We looked for the share of Pt replaced by In at which the maximum gap near the Fermi level of PtTe2 (sheet) comes to 0.688 eV, allowing a tolerance of 0.002 eV. Each run used PBEsol in SIESTA. The crystal structures were relaxed beforehand with PBE, a different method from the one used for the values here. Calculations are available only at the following settings: 0, 8.33, 14.29 and 25 %.

The search begins at 0 %, which gives 0.769 eV. The first run sat at one end of the available settings and its value came out too high. That leaves only the settings on one side, so the next run uses 8.33 %, which gives 0.689 eV. That meets the target within the tolerance, which ends the search after two runs.